For Sb2TeSeS (single layer), the biaxial strain in its plane is sought that gives a film height of 6.52 Å, with a tolerance of 0.02 Å. All runs use LDA in Quantum ESPRESSO. No setting other than 0, +1.5, +3 and +4.5 % can be used in the runs.

At 0 % the first result is 6.79 Å. The first run used an end setting of the range and its result was too high, so only settings on one side remain. The next is +3 %, which gives 6.57 Å. The change was in the right sense but too small. A run further along, at +4.5 %, yields 6.45 Å. The search ends without a match. Settings +3 % and +4.5 % are adjacent, and their results bracket the target of 6.52 Å, yet both fall outside the tolerance. The closest is +3 %, giving 6.57 Å. Linear interpolation between them places the target at about +3.6 %.